Goal of this workflow: a minimum direct gap of 2.94 eV (within 0.01 eV) for Li9P2N (R-3m), reached by adjusting the biaxial strain in the (10-10) plane. Each run is a GLLB-SC calculation in GPAW. The geometries going into these calculations come from a prior relaxation with PBEsol. The set of settings that can be run is fixed to -3, -1.5, 0, +1.5 and +3 %.

To begin, we calculate at +3 %. The result is 2.77 eV.

With the first run at the end of the range already too low, every remaining candidate lies on one side. The workflow picks +1.5 % and obtains 2.85 eV.

The last two results, joined by a straight line, point to about -0.2 %. Running at the nearest available setting, 0 %, gives 2.94 eV.

This meets the target within the tolerance. The search took three runs in total.